**Finding the share of S replaced by Se that gives Cd2TeS (P3m1) the wanted mean nearest-neighbour distance**

Here the target is a mean nearest-neighbour distance of 2.617 Å for Cd2TeS (P3m1), within 0.004 Å, and the quantity we vary is the share of S replaced by Se. Calculations are done with PBEsol in VASP. Keep in mind that calculations are available only at 0, 33.3, 66.7 and 100 %, so the answer has to be one of these settings.

Starting at 0 %, we find 2.599 Å. A value that is too low at an extreme setting leaves only one direction open. Accordingly, 66.7 % was examined next, and it gave 2.636 Å.

Drawing a straight line through the last two results, we expect the target at about 32 %. The nearest setting we can use is 33.3 %, and it gives 2.617 Å. At 33.3 % we obtain 2.617 Å, which is close enough to 2.617 Å. The search took three runs.